**Tuning the density of states near the Fermi level of MgIn2 (C2/m) by thickness of a film with (010) faces**

MgIn2 (C2/m), density of states near the Fermi level. Want 0.673 states/eV per atom, within 0.010 states/eV per atom. Will scan thickness of a film with (010) faces. PBEsol calculations in SIESTA 5.4.2. Settings are limited to 4.3, 6.5, 8.7 and 10.8 Å. Other values cannot be run.

Started at 10.8 Å. Result: 0.428 states/eV per atom. Too low at the first run, which sat at the edge of the settings. So we can only go one way. The next run uses 6.5 Å. Result: 0.551 states/eV per atom. Right direction, not far enough. Next: 4.3 Å. It gives 0.670 states/eV per atom. That is within the tolerance. We stop here.